Aim: find which of 15 crystals that contain gallium reaches a minimum direct gap of 2.81 eV, give or take 0.10 eV. Method HSEsol, program VASP, one crystal at a time. I did not relax the structures with the method used for these numbers. They were relaxed with r2SCAN first. The mean atomic mass of each candidate, known before the search:

| candidate | mean atomic mass (u) |
|---|---|
| AlGa2As2P (P3m1) | 57.9 |
| GaIn5As5P (P3m1) | 87.5 |
| AlGa2InPN3 (Pm) | 44.3 |
| AlGa3SbP3 (Pmm2) | 56.4 |
| GaIn4As5 (I-4) | 90.4 |
| Ga2Se2S (Cm) | 65.9 |
| Al2GaB3P6 (P3m1) | 28.5 |
| Al5GaAs3P3 (P3m1) | 43.5 |
| GaAlP2 (I-42d) | 39.7 |
| Sc3AlGaN5 (Cm) | 30.2 |
| YGa2N3 (C2/c) | 45.1 |
| Al2GaInN4 (Pm) | 36.8 |
| Ga2O3 (R3m) | 37.5 |
| ScGaO3 (Pnma) | 32.5 |
| Ga2AsP (P3m1) | 61.3 |

I go by a trend from earlier results for crystals that contain gallium: the ones with a higher mean atomic mass mostly have a smaller minimum direct gap.

First candidate: GaIn5As5P. Its minimum direct gap comes out as 0.25 eV. The result is too low. Next is AlGa3SbP3, with a mean atomic mass of 56.4 u, which is lower. It gives 1.42 eV. That is below the target. I move to a lower mean atomic mass and take Ga2O3 (37.5 u), which gives 3.69 eV. The linear estimate from the last two results is a mean atomic mass of roughly 44.8 u. The closest remaining candidate is YGa2N3, at 45.1 u. Result: 2.75 eV. It matches 2.81 eV within the tolerance, so this is the crystal I wanted.